This search addresses the biaxial strain in the (110) plane at which ZnO (rock salt) attains a mean nearest-neighbour distance of 2.126 Å (tolerance 0.003 Å), using CP2K at the PBE level. Calculations were restricted to -3, -2, -1 and 0 %.

At 0 %, a value of 2.170 Å is obtained.

The current value was too high. Given that stretching a crystal usually moves its atoms apart, a run at -2 % was carried out, and 2.127 Å was found. With this value, the target of 2.126 Å is reached within the tolerance after two runs, and the search was stopped.